The biaxial strain in its plane giving GeSeS (single layer) a band gap of 0.725 eV (within 0.010 eV) is sought. Each run uses LAK in VASP 6.6.1. Input structures: relaxed with PBE. Runs are available only at 0, +1, +2 and +4 %.

Initial setting 0 %, result 0.609 eV.

Result of the first run is below the target. That run already sat at the limit of the range, so the search can only move one way. +2 % gives 0.730 eV. This is within the tolerance around the target of 0.725 eV, so the search ends here after two runs.